Selection from crystals of space group P4/nmm on the basis of density

We require a crystal, from 13 crystals of space group P4/nmm, whose density is 5.9 g/cm³ (tolerance 0.2 g/cm³). Each candidate is calculated in turn with UPET at the PET-OMat-S level. For guidance, the mean atomic mass of each candidate, already known, is tabulated below.

```
candidate  mean atomic mass (u)
CeAgSb2                     123
Cu3Mo2                       77
TiPd                         77
LaCu2Sn2                    101
LiBeP                        16
FeRu                         78
CeIr2P2                     117
WPO5                         42
LiMnSb2                      76
PtSi                        112
AgMo                        102
SrCu2Sb2                     92
Cr2As                        60
```

The selection draws on earlier results for crystals of space group P4/nmm, in which a higher mean atomic mass has mostly been accompanied by a higher density.

The first candidate is SrCu2Sb2, with a density of 6.7 g/cm³.

The value exceeds the target. We therefore moved to FeRu, whose mean atomic mass is lower at 78 u, and obtained 10.3 g/cm³.

Contrary to the rule of thumb, FeRu took the value further from the target, which shows that more than the mean atomic mass is involved. Since the value is too high, the search moves to a lower mean atomic mass and takes WPO5 (42 u), which yields 5.8 g/cm³.

This crystal meets the requirement, and no further candidates need checking.